The strain along [0001] under uniaxial stress at which SiC (wurtzite) attains a given volume per atom

The question is at which strain along [0001] under uniaxial stress the volume per atom of SiC (wurtzite) reaches 10.358 Å³, within 0.030 Å³. Calculations with MACE-MPA-0 in MACE answer it. Calculations are available only at -3, -1.5, 0, +1.5 and +3 %.

The search starts at 0 %, which gives 10.620 Å³. The value so far is too high. Since stretching a crystal usually gives it more volume, the next setting is -1.5 %, which gives 10.491 Å³. A straight line through the last two runs reaches the target at about -3.0 %. The nearest available setting, -3 %, gives 10.368 Å³. This falls within the tolerance, which concludes the search.